Which share of Si replaced by In gives TiTaSi2Ge2 (C2) a distance to the site's neighbours of 2.72 Å? A deviation of up to 0.01 Å is accepted. The distance to the site's neighbours is calculated with PET-MAD-S 1.6 in UPET 0.3.1. The available settings are 0, 8.33, 12.5 and 25 %. No others can be computed.

A first calculation at 8.33 % gives 2.82 Å. The value is too high, and one point gives no direction. A second run at 25 % gives 2.85 Å. The value moved away from the target. The next run is at 0 %, on the other side. It gives 2.72 Å. Close enough to the target of 2.72 Å. The search ends after three runs.